### Tuning the minimum direct gap of AlBiO3 (R-3) by biaxial strain in the (0001) plane

The biaxial strain in the (0001) plane that brings the minimum direct gap of AlBiO3 (R-3) to 4.41 eV ± 0.01 eV is sought, using HSE06@PBE in GPAW. Before the calculations, each structure was relaxed with PBE+D3(BJ). Calculations can be set up at -1.2, 0, +1.2 and +2.4 % and at no other settings.

Starting at +2.4 % gives 4.33 eV. The opening run at the end of the available range fell short of the target. With one side excluded, 0 % is tried next. It gives 4.50 eV.

A straight line through the last two runs reaches the target near +1.3 %. The nearest available setting, +1.2 %, gives 4.41 eV. With this result inside the tolerance, the search ends. It took three runs.